# Searching films that contain nitrogen for a target band gap

Which of 9 films that contain nitrogen has a band gap of 1.020 eV, within 0.060 eV? I calculate the band gap with LDA in VASP, one candidate at a time.

The mean nearest-neighbour distance of each candidate is known from earlier calculations and is listed below.

| candidate | crystal structure | film | mean nearest-neighbour distance (Å) |
|---|---|---|---|
| Os2P2NCl(010) | Pc | 16.8 Å | 2.0624 |
| Ga3In2N5(110) | – | 8 Å, In at the surface | 1.9461 |
| Sc3Ga2N5(100) | C2/m | 7.0 Å | 2.0162 |
| GaN(110) | zinc blende | 7.9 Å | 1.8843 |
| ZnSiN2(11-20) | R3m | 4.5 Å | 1.7313 |
| AlInSbN(11-20) | R3m | 3.8 Å | 2.0607 |
| Ti2NbN3(001) | I4/mmm | 6.4 Å | 2.0722 |
| Nb2GaN3(11-20) | – | 9 Å, Ga at the surface | 2.0911 |
| LuScAlN3(010) | Imm2 | 4.5 Å | 2.0824 |

For films that contain nitrogen, a larger mean nearest-neighbour distance has mostly gone with a smaller band gap in earlier results, and this guided my choice. For GaN(110), the first candidate, I get 1.600 eV. Too high, so next comes Sc3Ga2N5(100) with a larger mean nearest-neighbour distance of 2.0162 Å, giving 0.985 eV. It matches the target of 1.020 eV, so the search ends with this crystal.